Tuning the mean nearest-neighbour distance of Co5Ir5Ru2 (P3m1) by biaxial strain in the (10-10) plane

This search looks for the biaxial strain in the (10-10) plane giving Co5Ir5Ru2 (P3m1) a mean nearest-neighbour distance of 2.5458 Å, with a tolerance of 0.0030 Å. Each run is a PBEsol calculation in the unnamed code. Worth bearing in mind that runs are limited to 0, +1, +2 and +3 %.

Starting at 0 %, the result is 2.5260 Å. Current result too low. Physically, stretching a crystal usually moves its atoms apart. That points towards +2 %, which returns 2.5544 Å. The last two runs, joined by a straight line, point to roughly +1.4 %. Running at +1 %, the nearest available, gives 2.5403 Å. Closing this one unmatched. +1 % is the closest result (2.5403 Å), but like its neighbour it sits outside the tolerance. Since 2.5458 Å lies between the results for +1 % and +2 %, a straight-line estimate puts it at about +1.4 %.